The aim is to find the strain along the line at right angles to a shortest lattice vector under uniaxial stress at which the band gap of SnBiSbTe4 (single layer) reaches 0.503 eV within 0.010 eV. Each run uses PBE in GPAW. Only the settings 0, +1, +2 and +3 % are available for calculation.

The search starts at +2 %, which gives 0.578 eV. The value is too high. The direction is not yet known, so a further run is made at 0 %. It yields 0.701 eV.

A linear estimate gives about +3.2 %. The nearest setting that can be used is +3 %. It gives 0.507 eV. This result matches the target of 0.503 eV within the tolerance. The search ends here, after three runs.